For 14 crystals that contain silver, the task is to find one whose minimum direct gap equals 0.7 eV within 0.1 eV, by calculating the minimum direct gap of single candidates in VASP with MS2. These calculations start from structures relaxed with a different method, r2SCAN.

For guidance, the mean atomic mass of every candidate, known in advance, is tabulated below.

```
candidate	structure	mean atomic mass (u)
Ag6SbPS6	R3	70.88
AlAgSnTe4	I-4	109.14
BeAg2GeS4	I-42m	53.20
NaBeAgF4	P6_3	30.84
Ag6SbPTe6	R3m	111.83
AgGaS2	P3m1	60.43
ScTi2AgO6	I-42m	34.46
Ag4SiGeS6	P1	60.38
GaAgSe2	P3m1	83.88
Ti2InAgO6	I-42m	41.44
YTi2AgO6	I-42m	38.85
GaAgO2	P3m1	52.40
Ag6SbPSe6	R3	90.98
CuAgS	Cmcm	67.83
```

In earlier results for crystals that contain silver, the mean atomic mass and the minimum direct gap mostly move in opposite directions: a higher mean atomic mass goes with a smaller minimum direct gap. This trend is used in selecting the next candidate.

The search begins with AgGaS2, giving 1.4 eV. Since the value was above the target, Ag6SbPSe6 was tried next, with a higher mean atomic mass of 90.98 u. The result was 1.4 eV. As the last result is too high, Ag6SbPTe6, with a higher mean atomic mass (111.83 u), was calculated next and gave 0.7 eV. The value falls within the tolerance, so the search was stopped at this crystal.